Selecting from crystals that contain titanium by target transverse speed of sound

One candidate at a time, the transverse speed of sound of 12 crystals that contain titanium is calculated with PET-OMAD-S in UPET until one comes to 7.4 km/s within 0.2 km/s. Below is the mean nearest-neighbour distance of each candidate, taken from earlier calculations.

| candidate | structure | mean nearest-neighbour distance (Å) |
|---|---|---|
| TiTa2WSi4 | Pmm2 | 2.612 |
| ZrTi6N7 | C2/m | 2.087 |
| TiTaAl4 | Amm2 | 2.704 |
| TiB2 | P6/mmm | 1.949 |
| Ti2TaVMo2 | Imm2 | 2.687 |
| MgTiSe3 | R-3 | 2.559 |
| HfTi3B8 | P6/mmm | 1.954 |
| TiSn3Se4S4 | C2/m | 2.541 |
| Ti2CdPb | Pmmm | 2.951 |
| ZrHfTi2Si2Ge2 | Pm | 2.560 |
| TiIr3 | Cu3Au type | 2.709 |
| Ti2Mo2CN3 | R3m | 2.098 |

Earlier results suggest that, within crystals that contain titanium, the transverse speed of sound is mostly lower where the mean nearest-neighbour distance is larger. This informs the next choice.

Starting with Ti2TaVMo2, the calculated transverse speed of sound is 2.4 km/s. The last result is too low, so a crystal with a smaller mean nearest-neighbour distance comes next: TiB2, at 1.949 Å. It gives 7.4 km/s. The result is close enough to the target, and the search among crystals stops here.